Searching crystals of space group P6_3/mmc for a target shear modulus

The task is to find which of 13 crystals of space group P6_3/mmc has a shear modulus of 32.75 GPa, within 2.00 GPa. We calculate the shear modulus for one candidate at a time with LDA in CP2K 2026.2.

Here are the formation energies of the candidates, all from earlier calculations.

```
candidate,formation energy (eV/atom)
InTlS2,-0.6470
InTe,-0.3160
MoTe2,-0.2132
KHgSb,-0.3984
CsHgSb,-0.4338
Ni2Sn,-0.0888
InS,-0.6342
MoS2,-1.1084
BN,-1.5721
GaCuS2,-0.4717
InSe,-0.4938
AlInS3,-0.8999
ScN,-2.2549
```

Earlier results for crystals of space group P6_3/mmc show that those with a higher formation energy mostly have a lower shear modulus. We use this to guide the choice. Our first candidate, GaCuS2, gives a shear modulus of 21.06 GPa. Since the result is too low, the next candidate should have a lower formation energy. We take InTlS2 (-0.6470 eV/atom) and get 27.43 GPa. Drawing a straight line through the last two points, we expect the target near a formation energy of -0.7934 eV/atom. We pick AlInS3 (-0.8999 eV/atom), the nearest remaining, and get 34.59 GPa. AlInS3 gives 34.59 GPa, close enough to 32.75 GPa, so we stop here after three runs.